**Tuning the density of states near the Fermi level of ZrW2Mo (P2/m) by pressure**

Target: a density of states near the Fermi level of 0.73 states/eV per atom for ZrW2Mo (P2/m), within 0.01 states/eV per atom. Setting varied: pressure. Method: PBE in CP2K. Keep in mind that the calculations are available at 0, 5, 10 and 20 GPa and at no other settings.

Starting at 0 GPa, we obtain 0.76 states/eV per atom. Starting from an extreme setting, the first result was too high. Settings on that side are exhausted by definition, so we move inward to 5 GPa. The result there is 0.73 states/eV per atom. That meets the target within the tolerance, which ends the search after two runs.